Picking a crystal from films with (110) faces by its electron affinity

Calculations with SCAN in VASP 6.6.1, one candidate at a time, are used to find which of 12 films with (110) faces has an electron affinity of 3.151 eV, allowing 0.100 eV. All values refer to crystal structures that were relaxed beforehand with PBE. For every candidate, the band gap is known from previous calculations, as the following table shows.

| candidate | crystal structure | film | band gap (eV) |
|---|---|---|---|
| PbS(110) | rock salt | 4.2 Å | 2.0 |
| SiGe(110) | zinc blende | 6.0 Å, H-capped | 1.8 |
| GaSb(110) | – | 11 Å, Sb at the surface | 0.5 |
| YN(110) | rock salt | 6.9 Å | 1.2 |
| InAs(110) | zinc blende | 8.8 Å | 1.0 |
| Mg2Si(110) | – | 11 Å, Mg at the surface | 0.5 |
| MgGeP2(110) | I-42d | 4.1 Å | 1.5 |
| Ge(110) | diamond | 18.3 Å, H-capped | 0.4 |
| RbKIBr(110) | P4/mmm | 14.1 Å | 4.6 |
| RbNaICl(110) | P4mm | 9.7 Å | 4.5 |
| HgTe(110) | zinc blende | 11.8 Å | 0.3 |
| SiO2(110) | C222_1 | 4.4 Å | 6.1 |

The choice is guided by a trend seen in earlier results for films with (110) faces: those with a larger band gap mostly have a smaller electron affinity. For SiO2(110), the first crystal tried, the result is 2.692 eV. The result falls short, which calls for a crystal with a smaller band gap. The choice falls on RbKIBr(110), at 4.6 eV, and the calculation gives 1.454 eV. The result for RbKIBr(110) does not follow the rule of thumb and ends up further from the target. Clearly the band gap is not everything, and the search proceeds. Being too low, the result points towards a smaller band gap, so SiGe(110) is tried next. Its band gap is 1.8 eV, and it yields 3.140 eV. This result is close enough to the target of 3.151 eV, which makes this crystal the one sought.